To find out at which pressure the volume per atom of AgIrW2 (Pmm2) equals 15.418 Å³ within 0.030 Å³, a series of MACE-MPA-0 runs was made in MACE. The available runs cover 0, 3, 6 and 12 GPa, and nothing in between or beyond.

We start at 0 GPa, which gives 15.592 Å³. So far the result is too high. We know that pressure lowers the volume per atom, so the search moves to 6 GPa. That run gives 15.278 Å³. A straight line through the last two runs reaches the target at about 3.3 GPa. The nearest available setting is 3 GPa, which gives 15.428 Å³. That counts as a match for the target, and the search ends here after three runs.